**Search among crystals of space group P3m1 for a target mean nearest-neighbour distance**

The question was which of 16 crystals of space group P3m1 came to a mean nearest-neighbour distance of 2.59 Å, within 0.03 Å. Candidates were calculated one after the other with AM05 in VASP. The table gives the known mean atomic mass of every candidate.

```
candidate      mean atomic mass (u)
Ga3AsP2                       57.67
MgCuSe2                       61.45
AlGaInP3                      50.74
NbVBC                         41.67
TaWMo                        153.58
Si3Ge5                        55.93
TiTaMo                       108.26
Si5Ge6Pb                      65.28
ScAl2GaN4                     28.08
VGeSnC                        63.57
YAlInN3                       45.45
HfTa2NbGa2Co6                 93.86
Cd3Se2S                       87.87
ScAlInN3                      38.13
AlGa2N3                       34.74
AlNiCu                        49.74
```

The next candidate was chosen using earlier results for crystals of space group P3m1, in which a higher mean atomic mass mostly came with a larger mean nearest-neighbour distance. Run 1 was on Si5Ge6Pb. The mean nearest-neighbour distance came to 2.43 Å. To bring the value up toward the target, a higher mean atomic mass was tried: Cd3Se2S, at 87.87 u, which gave 2.59 Å. That matched the target of 2.59 Å within the tolerance, and the search among crystals stopped here.